## Selecting from tin-doped crystals by substitution energy

Using VASP 6.6.1 with r2SCAN, we calculate the substitution energy of one candidate at a time until one of the 10 tin-doped crystals comes within 0.100 eV of 1.102 eV. For each candidate, the distance to the site's neighbours is known from previous calculations. We list these values first.

| candidate | crystal structure | defect | mean distance to neighbours (Å) |
|---|---|---|---|
| LiInTe2 | I-42d | Sn-doped, cell of 32 atoms | 2.9299 |
| V3Ge | Pm-3n | Sn-doped, cell of 32 atoms | 2.7439 |
| Al3AsPN | Imm2 | Sn-doped, cell of 30 atoms | 2.4986 |
| FeSi | CsCl type | Sn-doped, cell of 32 atoms | 2.4669 |
| NaH | rock salt | Sn-doped, cell of 32 atoms | 2.5517 |
| Al3InP4 | P-4m2 | Sn-doped, cell of 32 atoms | 2.5657 |
| Ti2NbAl9 | C2/m | Sn-doped, cell of 36 atoms | 2.8822 |
| TiNbAlC | P-6m2 | Sn-doped, cell of 32 atoms | 2.9945 |
| TiTaAl6 | Cmmm | Sn-doped, cell of 32 atoms | 2.8769 |
| CoSi | P2_13 | Sn-doped, cell of 32 atoms | 2.6210 |

Earlier results for tin-doped crystals suggest a trend: a larger distance to the site's neighbours usually comes with a lower substitution energy. The choice of candidates follows this trend.

The search starts at Sn-doped V3Ge, and the substitution energy we obtain is 1.207 eV. To bring the result down, we pick a crystal with a larger distance to the site's neighbours, namely Sn-doped TiTaAl6 at 2.8769 Å. The calculation gives 1.116 eV. This crystal meets the target of 1.102 eV within the tolerance, so it is the one we were looking for. The search took two runs.